My aim in this section is to find the biaxial strain in the (010) plane at which GeSnN2 (Ima2) attains a volume per atom of 14.634 Å³, to within 0.060 Å³. The calculations were done with PBE, using VASP 6.6.1. The available data are limited to the settings -3, -1.5, 0, +1.5 and +3 %.

The run at 0 %, with which I began, gives 14.363 Å³. The value so far is too low. Since stretching a crystal usually gives it more volume, I move to +3 %, which gives 14.979 Å³. A linear estimate from the last two results places the target near +1.3 %. I therefore ran at +1.5 %, the closest setting available, which gives 14.669 Å³. With this result inside the tolerance, no further runs are needed. The search took three runs.